This search concerns YGeSbS4 (I-4m2): which pressure brings its lattice parameter c to 10.55 Å, within 0.01 Å? Each run is a calculation with PBEsol in VASP. Runs can be carried out at the following settings only: 0, 1, 2 and 3 GPa.

The initial run at 1 GPa gives a value of 10.66 Å.

As pressure usually shortens the lattice parameters, and the present result is too high, the setting 3 GPa lies on the appropriate side. Its run gives 10.55 Å.

Since this is within the tolerance, the search is closed, having taken two runs in total.